Screening of films that contain hafnium for a target value of band gap

The aim is to identify which of 10 films that contain hafnium has a band gap of 4.07 eV, within 0.10 eV. The band gap is calculated for one candidate at a time with LDA in SIESTA 5.4.2. The table below lists the mean nearest-neighbour distance of the candidates, as determined in earlier calculations.

```
candidate	crystal structure	film	mean nearest-neighbour distance (Å)
ZrHf3O8(010)	Cmmm	6.9 Å	1.9710
HfO2(100)	P4_2/nmc	5.3 Å	2.0679
HfSiO4(110)	I4_1/amd	4.7 Å	1.7215
HfNi4W(100)	–	8 Å, Ni at the surface	2.4739
ZrHfO4(010)	Pc	10.1 Å	2.0424
HfN(10-10)	NiAs type	5.4 Å	2.1480
HfTiNi2Si4(100)	–	8 Å, Hf at the surface	2.3755
BaHfO2(11-20)	R3m	7.3 Å	2.1129
HfSO(001)	P2_13	8.4 Å	2.1248
HfPdSi(001)	–	11 Å, Si at the surface	2.5319
```

The choice of candidates is guided by earlier results for films that contain hafnium, in which a larger mean nearest-neighbour distance mostly goes with a smaller band gap.

A first calculation for HfSO(001) gave a band gap of 2.00 eV. As the last result is too low, HfSiO4(110), with a smaller mean nearest-neighbour distance (1.7215 Å), was calculated next and gave 4.01 eV. The result lies within the tolerance, and the crystal is taken as the one that was looked for.